### Picking a crystal by its effective hole mass among crystals that contain zinc

Out of 11 crystals that contain zinc, we want the one with an effective hole mass of 0.44 mₑ, give or take 0.02 mₑ. Each candidate gets its own PBE+D3(BJ) run in VASP 6.6.1. We already know the band gap of each candidate from earlier calculations. Here they are.

| candidate | structure | band gap (eV) |
|---|---|---|
| ZnSn5O6 | Cm | 0.700 |
| ZnHgS2 | P3m1 | 0.448 |
| ZnHgI4 | P-4m2 | 1.542 |
| ZnCdHg2I8 | I-42m | 1.506 |
| MgZnSnO4 | Pmc2_1 | 1.824 |
| MgZn2PbTe4 | P-4m2 | 0.769 |
| ZnPbI4 | P3m1 | 1.396 |
| ZnCdAsPS6 | P1 | 1.730 |
| ZnPbTe2 | P-6m2 | 0.315 |
| Mg2ZnO3 | I4/mmm | 2.389 |
| ZnAl2P2I2 | Fmm2 | 0.767 |

In crystals that contain zinc, earlier results link the two. A larger band gap mostly means a larger effective hole mass. We let that steer the choice.

For ZnHgI4, the effective hole mass is 0.55 mₑ. That's our starting point.

That's above the target. We go for a smaller band gap: ZnPbI4, with 1.396 eV. Result: 0.80 mₑ.

With ZnPbI4 we drifted away from the target. So there's more to it than the band gap. Let's continue. Since the value exceeds the target, the next candidate should have a smaller band gap. I chose MgZn2PbTe4 (0.769 eV) and obtained 0.67 mₑ.

The value is too high, so we move to a smaller band gap. We take ZnPbTe2 (0.315 eV) and get 0.45 mₑ.

That is close enough to 0.44 mₑ. We are done after four runs.